The density of B2PN (P-6m2) as a function of pressure

At which pressure does the density of B2PN (P-6m2) reach 2.414 g/cm³, within 0.020 g/cm³? I answer this question with calculations using LDA in GPAW 26.7.0. Calculations are available only at the following settings: 0, 1.5, 3, 4.5 and 6 GPa.

At 0 GPa, the starting point, the result is 2.134 g/cm³. It is known that pressure raises the density. With the current value too low, this points me towards 3 GPa, where the result is 2.348 g/cm³.

From the last two runs, a linear estimate puts the target at roughly 3.9 GPa. At 4.5 GPa, the nearest available setting, the result is 2.419 g/cm³. This lies within the tolerance of the target, so I end the search here, after three runs.